A target minimum direct gap for MgPbO2 (single layer): search over the biaxial strain in its plane

The task is set for MgPbO2 (single layer). At which biaxial strain in its plane does its minimum direct gap come to 1.619 eV, within 0.020 eV? Calculations with PBEsol in VASP are used to answer this. The runs are limited to 0, +1, +2 and +4 %.

The first run is made at +1 %. It gives 1.938 eV. Too high a value is obtained. One run does not show the direction. A second run is therefore made at +4 %, with 1.608 eV. The result is close enough to 1.619 eV, and the search is complete. If the runs are interpolated, 1.619 eV is reached at about +3.90 %.